The aim is to establish, by MACE-MPA-0 calculations in MACE, the biaxial strain in the (010) plane at which the volume per atom of Mn2FeNi12Pt (Pmmm) equals 11.36 Å³ to within 0.02 Å³. Runs are limited to -2, -1, 0, +1 and +2 %, and no intermediate settings are available.

The initial run was made at 0 % and gave 11.56 Å³.
It is known that stretching a crystal usually gives it more volume. As the present value is too high, the next run uses -1 %, which returns 11.46 Å³.
The last two runs, joined by a straight line, point to about -2.0 %. The run at -2 %, the nearest available, gives 11.35 Å³.
This is within tolerance of the target, so the search ends after three runs.